Among 13 crystals of three elements, one with a maximum zone-centre phonon frequency without LO shift of 625 cm⁻¹ (within 30 cm⁻¹) is sought. Candidates are calculated one after the other with PBEsol in Quantum ESPRESSO. The following table lists the previously calculated mean nearest-neighbour distance of each candidate.

| candidate | structure | mean nearest-neighbour distance (Å) |
|---|---|---|
| YAl2N3 | P3m1 | 1.948 |
| LaAlO3 | P6_3/mmc | 1.966 |
| Al3NO3 | R-3m | 1.852 |
| B4PN3 | Cm | 1.626 |
| ScAl3N4 | P3m1 | 1.917 |
| TiAlCu | P3m1 | 2.648 |
| Zr2CN | R-3m | 2.304 |
| InAlN2 | R-3m | 2.139 |
| YAgSe2 | P3m1 | 2.643 |
| NaAsF6 | Fm-3m | 1.836 |
| Li2GaPd | F-43m | 2.601 |
| TiCrN2 | P4/mmm | 2.067 |
| Li2WO4 | spinel | 1.888 |

Among crystals of three elements, maximum zone-centre phonon frequency without LO shift mostly falls as mean nearest-neighbour distance rises according to earlier results. This trend was used to pick the next candidate. A first calculation for ScAl3N4 yields 796 cm⁻¹. The value is too high. A candidate with a larger mean nearest-neighbour distance, InAlN2 at 2.139 Å, was calculated next and yields 608 cm⁻¹. This is therefore the crystal that was being looked for, with the target of 625 cm⁻¹ met within tolerance.